## Nb2C (CdI2 type): work function as controlled by thickness of a film with (10-10) faces

The question addressed here is what thickness of a film with (10-10) faces gives Nb2C (CdI2 type) a work function of 3.234 eV, to within 0.005 eV. Each step is a calculation with PBE, carried out in GPAW 26.7.0. The available settings are limited to 5.4, 10.9, 16.3 and 21.7 Å.

Starting at 21.7 Å, the value obtained is 3.221 eV.

An undershoot at the very first run, which used the outermost setting, leaves a single direction open. Moving one step in that direction, to 16.3 Å, gives 3.233 eV. This is within the tolerance of the target, so the search ends here.